Task for Zn2SO4 (P2/c): tune the biaxial strain in the (001) plane until the minimum direct gap hits 3.16 eV, within 0.01 eV. All runs use PBE+D3(BJ) in VASP 6.6.1. The only settings we can calculate are -1.5, -0.75, 0, +0.75 and +1.5 %.

Starting point 0 %. Result: 3.13 eV. The result lies below the target. To find out which way to go, we run at -1.5 % and get 3.19 eV.

From the last two runs a straight line gives roughly -0.75 %. We take -0.75 % as the nearest setting. Result: 3.16 eV. This meets the target of 3.16 eV, so no further runs are needed.

All runs so far appear here in order:

| strain (%) | minimum direct gap (eV) |
|---|---|
| 0 | 3.13 |
| -1.5 | 3.19 |
| -0.75 | 3.16 |